## Tuning the volume per atom of NaLiO (P4/nmm) by biaxial strain in the (001) plane

This section asks which biaxial strain in the (001) plane gives NaLiO (P4/nmm) a volume per atom of 10.003 Å³, within 0.020 Å³, and answers it with WC calculations in Quantum ESPRESSO. Calculations can be done at -2.4, -1.6, -0.8 and 0 % and at no other setting.

The search begins at 0 %, with a result of 10.320 Å³. It is known that stretching a crystal usually gives it more volume. With the current value too high, the search continues at −0.8 %, which yields 10.218 Å³. A straight line through the two latest results crosses the target near −2.49 %. The closest available setting is −2.4 %, and it yields 10.016 Å³. The result lies close enough to 10.003 Å³, so the search stops after three runs.

Every run described above is included in the table below, which keeps the order in which the runs were made.

| strain (%) | volume per atom (Å³) |
|---|---|
| 0 | 10.320 |
| −0.8 | 10.218 |
| −2.4 | 10.016 |